**Screening films that contain titanium for a given density of states near the Fermi level**

The goal is a crystal with a density of states near the Fermi level of 0.773 states/eV per atom. A deviation of up to 0.050 states/eV per atom is accepted. There are 15 films that contain titanium to choose from. We calculate them one by one with PBE in GPAW. For each candidate, the mean nearest-neighbour distance is known from earlier work. The table collects these results.

| candidate | crystal structure | film | mean nearest-neighbour distance (Å) |
|---|---|---|---|
| Ti3Al2Ga(001) | – | 14 Å, Al at the surface | 2.78 |
| HfTi2NbSi4(010) | – | 10 Å, Nb at the surface | 2.51 |
| TiTaRe2(110) | Heusler | 8.9 Å | 2.68 |
| Ti2Nb(111) | – | 14 Å, Nb at the surface | 2.88 |
| TiTaGe2(010) | Amm2 | 6.1 Å | 2.63 |
| Ti4PdSi(11-20) | P-6m2 | 4.5 Å | 2.61 |
| HfTiSi2Ge2(110) | F222 | 6.6 Å | 2.51 |
| TiCu(100) | P4/nmm | 9.4 Å | 2.58 |
| TiTaSi2(010) | Immm | 9.1 Å | 2.59 |
| HfTi2C3(10-10) | P-3m1 | 5.5 Å | 2.02 |
| ZrTiSi4(110) | F222 | 6.4 Å | 2.51 |
| ZrTiSi2(010) | P2_1/m | 3.7 Å | 2.54 |
| TiWO4(100) | I-4m2 | 5.9 Å | 1.87 |
| TiAl4Cu(100) | P4/nmm | 8.0 Å | 2.53 |
| Zr2TiN3(001) | I4/mmm | 13.5 Å | 2.17 |

Earlier work on films that contain titanium shows a trend. A larger mean nearest-neighbour distance mostly comes with a higher density of states near the Fermi level. The next candidate is chosen with this in mind. For TiAl4Cu(100), the first candidate, the density of states near the Fermi level is 0.517 states/eV per atom. This is too low. So a crystal with a larger mean nearest-neighbour distance is next: TiTaRe2(110), with a mean nearest-neighbour distance of 2.68 Å. It gives 0.865 states/eV per atom. A linear estimate from the last two results points to a mean nearest-neighbour distance near 2.64 Å. The closest remaining candidate is TiTaGe2(010) (2.63 Å). Its result is 0.927 states/eV per atom. For TiTaGe2(010), the value moved away from the target, contrary to the rule of thumb. The mean nearest-neighbour distance alone does not decide the result. We continue. Since the result is too high, ZrTiSi2(010) comes next. Its mean nearest-neighbour distance of 2.54 Å is smaller. The calculation gives 0.743 states/eV per atom. This is the crystal that was sought.